### Mean nearest-neighbour distance as a selection criterion for crystals of four elements

Which of 10 crystals of four elements has a mean nearest-neighbour distance of 2.1134 Å, within 0.0300 Å? The mean nearest-neighbour distance is calculated for one candidate at a time with r2SCAN+rVV10 in the unnamed plane-wave code.

The known mean atomic masses of the candidates are as follows.

```
candidate,structure,mean atomic mass (u)
Zr3SnPb2O9,P-3m1,63.38
TiPdMoS6,Cm,49.18
ZrNiSi2Ge2,C2,58.56
TaInGe2O6,P4/mmm,53.70
ScAl3Ga4O12,P1,29.84
Al3CoNiCu,Cmcm,43.69
InBPN,Amm2,42.65
ScAlGa2O6,P1,30.74
PbBiAsI2,P-6m2,148.98
CuPdSiGe3,R3m,69.32
```

Earlier results for crystals of four elements show that those with a higher mean atomic mass mostly have a larger mean nearest-neighbour distance. This guides the choice of candidate. The first candidate is PbBiAsI2, with a mean nearest-neighbour distance of 3.0741 Å. The value lies above the target, so Zr3SnPb2O9, whose mean atomic mass of 63.38 u is lower, is calculated next, giving 2.1886 Å. Linear estimation from the last two results points to a mean atomic mass near 56.11 u. TaInGe2O6, whose mean atomic mass is 53.70 u, is the closest left, and it gives 2.1117 Å. With the target of 2.1134 Å met within the tolerance, the search ends here, after three runs, with this crystal.